Screening crystals that contain tin by minimum direct gap

The target was a minimum direct gap of 2.8 eV, within 0.1 eV, among 15 crystals that contain tin. Calculations used PBE0@PBE in GPAW 26.7.0, one candidate at a time. Structure relaxation had been done earlier with rVV10. Known values of the mean atomic mass for the candidates were as follows.

```json
[
  {"candidate": "Ge7SnS8", "structure": "Cm", "mean atomic mass (u)": 55.23},
  {"candidate": "SnPb3O4", "structure": "I4mm", "mean atomic mass (u)": 100.54},
  {"candidate": "MgSnO2", "structure": "P4mm", "mean atomic mass (u)": 43.75},
  {"candidate": "GeSnF4", "structure": "P2_1", "mean atomic mass (u)": 44.56},
  {"candidate": "ZnSnO2", "structure": "P4mm", "mean atomic mass (u)": 54.02},
  {"candidate": "Ge7SnO8", "structure": "Cm", "mean atomic mass (u)": 47.19},
  {"candidate": "CdSn3O4", "structure": "P4mm", "mean atomic mass (u)": 66.57},
  {"candidate": "CdSnO2", "structure": "P4mm", "mean atomic mass (u)": 65.78},
  {"candidate": "ZrSn3Se8", "structure": "P-3m1", "mean atomic mass (u)": 89.93},
  {"candidate": "Ge3SnI8", "structure": "R-3m", "mean atomic mass (u)": 112.65},
  {"candidate": "SnS2", "structure": "CdI2 type", "mean atomic mass (u)": 60.94},
  {"candidate": "MgSn3O4", "structure": "P4mm", "mean atomic mass (u)": 55.55},
  {"candidate": "Ge7SnSe8", "structure": "Cm", "mean atomic mass (u)": 78.68},
  {"candidate": "Ge7SnTe8", "structure": "Cm", "mean atomic mass (u)": 102.99},
  {"candidate": "Ge3SnSe2S2", "structure": "Pm", "mean atomic mass (u)": 69.83}
]
```

Among crystals that contain tin, a higher mean atomic mass had mostly gone with a smaller minimum direct gap in earlier results. The search used this as a guide, within crystals that contain tin only.

For Ge7SnSe8, the first candidate, the result was 2.1 eV.

Since the value fell short of the target, CdSnO2 was chosen for its lower mean atomic mass of 65.78 u. Its result was 2.4 eV.

Linear estimate of the mean atomic mass at the target: about 48.58 u. Nearest remaining candidate: Ge7SnO8 (47.19 u). Result: 2.8 eV.

The match was found here, after three runs.